Tuning the band gap of SiC (P3m1) by biaxial strain in the (0001) plane

At which biaxial strain in the (0001) plane does the band gap of SiC (P3m1) reach 3.265 eV, within 0.009 eV? This was determined by PBE0@PBE calculations in GPAW. Structural relaxation was carried out beforehand with PBE, and the resulting structures were used without further change. Results can be obtained at 0, +1, +2 and +3 %, but not at intermediate or further settings.

The value obtained at 0 %, the starting point, is 3.390 eV. The value from the first run, taken at an end of the range, was too high. Since the search cannot go further in that direction, it proceeds to +1 %, where the value is 3.337 eV. The last two runs, joined by a straight line, point to approximately +2.4 %. At +2 %, the closest available setting, the value is 3.267 eV. This value meets the target within the tolerance, and the search is therefore complete.

The table below lists each run described above, in the sequence in which it was performed.

\begin{tabular}{lr}
\hline
strain (\%) & band gap (eV) \\
\hline
0 & 3.390 \\
1 & 3.337 \\
2 & 3.267 \\
\hline
\end{tabular}